The goal is a minimum direct gap of 2.007 eV for Se2C (Pa-3), within 0.030 eV. We change the pressure and calculate the minimum direct gap with rVV10, using the unnamed code. Pick the setting from this list: 0, 1.5, 3 and 6 GPa. Other values cannot be run.

At 6 GPa, the first run gives 1.626 eV. The result of the first run, at an end setting, is too low. This leaves settings on one side only. So 1.5 GPa is the next choice. It gives 2.027 eV. We are close enough to 2.007 eV now, so we stop. In total we made two runs. An interpolation between the runs puts exactly 2.007 eV at about 1.72 GPa.